# Search among crystals that contain indium for a target volume per atom

The question was which of 12 crystals that contain indium came to a volume per atom of 26.4 Å³, within 0.8 Å³. Candidates were calculated one after the other with PET-OMat-S in UPET. The mean atomic mass of each candidate was already known:

<table>
<tr><th>candidate</th><th>structure</th><th>mean atomic mass (u)</th></tr>
<tr><td>In2Ni</td><td>P4/mmm</td><td>96</td></tr>
<tr><td>Y2Sc3AlIn2N8</td><td>Pmm2</td><td>43</td></tr>
<tr><td>Al2GaIn3N6</td><td>P31m</td><td>46</td></tr>
<tr><td>Sc3Al3Ga2In3BN12</td><td>P3</td><td>37</td></tr>
<tr><td>Ga5InSb5As</td><td>Pmm2</td><td>96</td></tr>
<tr><td>AlGaInSb3</td><td>Cc</td><td>96</td></tr>
<tr><td>AlGaIn2P4</td><td>P3m1</td><td>56</td></tr>
<tr><td>Al2Ga2InAs2P3</td><td>Cm</td><td>55</td></tr>
<tr><td>GaIn2SbAsP</td><td>Pc</td><td>88</td></tr>
<tr><td>AlInO3</td><td>R3c</td><td>38</td></tr>
<tr><td>NaIn2</td><td>P6/mmm</td><td>84</td></tr>
<tr><td>Al11InO17</td><td>P6_3/mmc</td><td>24</td></tr>
</table>

For crystals that contain indium, earlier results showed mean atomic mass and volume per atom rising together: where the mean atomic mass was higher, the volume per atom was mostly larger as well. The candidates were chosen accordingly.

1. A first calculation on Y2Sc3AlIn2N8 gave a volume per atom of 12.4 Å³.
2. The last result was below the target. Next was GaIn2SbAsP, chosen for its higher mean atomic mass of 88 u, and it gave 28.7 Å³.
3. The last two results, joined by a straight line, placed the target near a mean atomic mass of 82 u. The nearest candidate left, NaIn2 at 84 u, was run next and gave 27.0 Å³.

Its result lay within the tolerance, so this was the crystal looked for. The search ended after three runs.